Finding the share of S replaced by Te that gives Mg2ZnHgS4 (I-42m) a target effective hole mass

Runs with PBEsol in the unnamed plane-wave code are used to find the share of S replaced by Te at which the effective hole mass of Mg2ZnHgS4 (I-42m) equals 0.252 mₑ within 0.010 mₑ. Calculations are available only at the following settings: 0, 25, 75 and 100 %.

The first run, at 0 %, gives 0.436 mₑ. Starting at an extreme setting gave a value above the target. The remaining candidates therefore all lie on one side, and 75 % is tried next. The result is 0.279 mₑ. The last step did not go far enough. At 100 % the result is 0.227 mₑ. Between the neighbouring settings 75 % and 100 % the result passes the target value of 0.252 mₑ, but neither lies within the tolerance. The best available setting is 100 %, which gives 0.227 mₑ. Interpolating linearly puts the target at about 88 %.